From 14 crystals of the Cu3Au type, a crystal is to be identified whose longitudinal speed of sound is 4.71 km/s, within 0.10 km/s. The longitudinal speed of sound is obtained one candidate at a time from PBEsol calculations in VASP 6.6.1.

The mean nearest-neighbour distance of each candidate is known from earlier calculations and is listed below.

| candidate | mean nearest-neighbour distance (Å) |
|---|---|
| CuPt3 | 2.7165 |
| VIr3 | 2.6844 |
| NiAu3 | 2.7917 |
| PdRu3 | 2.6781 |
| CaCd3 | 3.2219 |
| Ru3Sb | 2.7598 |
| RhIr3 | 2.7003 |
| SrPb3 | 3.4931 |
| ScNi3 | 2.5835 |
| MgPb3 | 3.4059 |
| AlAu3 | 2.8561 |
| InCu3 | 2.6826 |
| Pt3Rh | 2.7454 |
| Mg3In | 3.1481 |

Among crystals of the Cu3Au type, the longitudinal speed of sound has in earlier results mostly fallen as the mean nearest-neighbour distance rises, and the search is guided accordingly.

The first crystal calculated is ScNi3, with a result of 6.00 km/s. The result lies above the target. The next choice is therefore NiAu3, whose mean nearest-neighbour distance of 2.7917 Å is larger. Its result is 3.59 km/s. The last two results suggest, by a linear estimate, a mean nearest-neighbour distance of about 2.6949 Å. RhIr3 is closest among those left, at 2.7003 Å. It yields 5.74 km/s. A straight line through the last two results puts the target at a mean nearest-neighbour distance of about 2.7441 Å. Of the crystals left, Pt3Rh comes nearest, with 2.7454 Å. It gives 4.65 km/s. This crystal is therefore the one sought, and the search ends.